**Finding the strain along [0001] under uniaxial stress that gives ScAlInN3 (P3m1) a wanted shear modulus**

Here we search for the strain along [0001] under uniaxial stress that gives ScAlInN3 (P3m1) a shear modulus of 121 GPa, within 1 GPa, using PBEsol in Quantum ESPRESSO. Keep in mind that runs can be done at 0, +1, +2 and +3 % and nowhere in between.

The first run, at 0 %, gives 127 GPa. The first result, taken at an end of the range, was too high. That leaves settings on one side only, so we go on with +2 %, which yields 120 GPa. That is close enough to 121 GPa, so we stop.